### Adjusting strain along [11-20] under uniaxial stress to reach a target mean nearest-neighbour distance for TiCrC2 (R-3m)

Question: at which strain along [11-20] under uniaxial stress does the mean nearest-neighbour distance of TiCrC2 (R-3m) reach 2.0530 Å, within 0.0005 Å? Answered with MACE-MPA-0 calculations in MACE 0.3.16. Runs are limited to 0, +1, +2 and +3 %.

First run at 0 %: 2.0559 Å.

The first run used a setting at one end of the available range, and its value came out too high. Only settings on one side remain, so the next run uses +2 %. It gives 2.0498 Å.

A straight line through the last two runs reaches the target at about +1.0 %. Nearest available setting: +1 %, giving 2.0528 Å.

That lies close enough to the target of 2.0530 Å, and the search stops here after three runs.